Goal: an elastic constant C11 of 317.29 GPa, within 10.00 GPa, among 9 crystals that contain indium. Candidates are run singly with SevenNet-0 in SevenNet. The table lists the mean nearest-neighbour distance of every candidate, taken from earlier calculations.

| candidate | structure | mean nearest-neighbour distance (Å) |
|---|---|---|
| ZnIn4HgO8 | F-43m | 2.1641 |
| In7Au4Sb | R3m | 2.8865 |
| In2Au3SnBi3 | P3m1 | 2.9399 |
| AlInO3 | R32 | 1.9913 |
| InSb | wurtzite | 2.8736 |
| In5SbAs2P2 | R3m | 2.6375 |
| InRh | CsCl type | 2.8076 |
| ScInO3 | P3m1 | 2.1378 |
| Sc3InN4 | R-3m | 2.2634 |

In earlier results for crystals that contain indium, the mean nearest-neighbour distance and the elastic constant C11 mostly move in opposite directions. A candidate with a larger mean nearest-neighbour distance is therefore expected to have a lower elastic constant C11.

Starting with InRh, the calculated elastic constant C11 is 185.58 GPa. The value is too low. Sc3InN4, whose mean nearest-neighbour distance is smaller at 2.2634 Å, gives 313.81 GPa. With this result inside the tolerance, this crystal is the answer. The search ends.